The question was which of 14 crystals of three elements would give a minimum direct gap of 4.0 eV, with a tolerance of 0.1 eV. Candidates were calculated one after the other with PBEsol in SIESTA. All structures used here had first been relaxed with r2SCAN. The known mean atomic mass of each candidate is given below.

```
candidate         structure  mean atomic mass (u)
Si3GeO8                P3m1                  23.7
YScO3                   R32                  36.4
Sc3Al2N5               C2/m                  25.9
TaBiO4                P-4m2                  75.7
NaNbO3                  R3c                  32.8
NaBiO3                  R-3                  56.0
Ba2SnO4              I4/mmm                  65.3
B2SbAs                  R3m                  54.6
Cs3ScBr6              Fm-3m                  92.3
HgPb3Se4               R-3m                 142.3
MgSiO3                 Imm2                  20.1
AlGaO3                  R3c                  28.9
LaScO3     cubic perovskite                  46.4
Al2BN3               P6_3mc                  17.8
```

Earlier results for crystals of three elements showed that those with a higher mean atomic mass mostly had a smaller minimum direct gap, and this guided the choice of candidates.

1. The search began with NaNbO3. Its minimum direct gap was calculated as 2.8 eV.
2. With the result too low, we chose Al2BN3, whose mean atomic mass of 17.8 u was lower. Its calculation gave 4.7 eV.
3. A straight line through the last two results put the target at a mean atomic mass of about 23.3 u. Of the candidates left, Si3GeO8 came nearest, at 23.7 u, and it gave 5.0 eV.
4. Si3GeO8 did not follow the rule of thumb, and its result ended further from the target. The mean atomic mass therefore did not fully decide the outcome, and we carried on. With the result too high, we chose AlGaO3, whose mean atomic mass of 28.9 u was higher. Its calculation gave 4.0 eV.

This was the crystal in question, found after four runs.